For 13 crystals of three elements, the question is which one has a minimum direct gap of 2.76 eV within 0.10 eV. Runs use PBE+U with GPAW, one crystal at a time. The geometries were relaxed with PBE prior to these calculations. Candidates listed with their known mean atomic mass:

| candidate | mean atomic mass (u) |
|---|---|
| MgCd5O6 (Cm) | 56.9 |
| LiCoO2 (P6_3mc) | 24.5 |
| Cu3AgO2 (R-3m) | 55.1 |
| ZnBe3O4 (Amm2) | 19.6 |
| Be3CdO4 (Amm2) | 25.4 |
| MgGeO2 (P3m1) | 32.2 |
| Li3SbO4 (Pmn2_1) | 25.8 |
| InCuO2 (P6_3/mmc) | 52.6 |
| TaVSe5 (Pm) | 89.5 |
| Ta3NbO10 (Pm) | 56.8 |
| Li3VO4 (Pmn2_1) | 17.0 |
| Ta3SbO10 (Pm) | 58.9 |
| TaVO5 (Pm) | 44.6 |

Earlier results for crystals of three elements show that those with a higher mean atomic mass mostly have a smaller minimum direct gap. This trend guides the choice of candidates, and it applies only to crystals of three elements. The first candidate is Ta3NbO10, with a minimum direct gap of 2.54 eV. Below target, so a lower mean atomic mass is needed. InCuO2, at 52.6 u, gives 1.14 eV. InCuO2 does not follow the rule of thumb, and the mean atomic mass evidently is not all that matters. The search goes on. The next candidate, LiCoO2, has a lower mean atomic mass of 24.5 u and gives 2.71 eV. The search stops here, since this crystal meets the target. Total: three runs.